The question here is which biaxial strain in the (0001) plane brings the mean nearest-neighbour distance of MnZnSeS (P3m1) to 2.4440 Å, within 0.0010 Å. We answer it with PBE calculations in VASP. The possible settings are -1.6, -0.8, 0, +0.8 and +1.6 %. Runs at other values are not an option.

The search opens at 0 %, with a result of 2.4393 Å.
Physics gives a clear hint here, since stretching a crystal usually moves its atoms apart. As the value so far is too low, the next step is +1.6 %, which yields 2.4487 Å.
The linear estimate from the last two runs is about +0.80 %. The nearest setting to that is +0.8 %, and the run there gives 2.4443 Å.
With this result inside the tolerance, the search is complete after three runs.